I looked for the biaxial strain in the (10-10) plane at which the mean nearest-neighbour distance of MnCdAsCl (R3m) comes to 2.5390 Å, within 0.0008 Å, using PBE in VASP 6.6.1. Runs are possible only at -2, -1, 0, +1 and +2 %.

I started at -1 %, which gives 2.5345 Å.
The value so far is too low. Since stretching a crystal usually moves its atoms apart, the next run was 0 %, which gave 2.5388 Å.
This meets the target of 2.5390 Å within the tolerance, and the search stops after two runs.